**MgPdSb (half-Heusler): finding the share of Pd replaced by Ag that gives the wanted volume per atom**

The task is to find the share of Pd replaced by Ag that brings the volume per atom of MgPdSb (half-Heusler) to 21.06 Å³, within 0.10 Å³. Calculations with PBEsol in ABINIT answer it. We restrict the search to 0, 25, 50, 75 and 100 %, since the setup allows runs at these settings only.

The first result is 22.02 Å³, at 75 %.

Too high so far. To learn which way to go, we add a run at 100 %, which gives 22.63 Å³.

A straight line through the last two runs reaches the target at about 36 %. The nearest available setting is 25 %, and it gives 21.04 Å³.

This lies within the tolerance, and the search closes after three runs.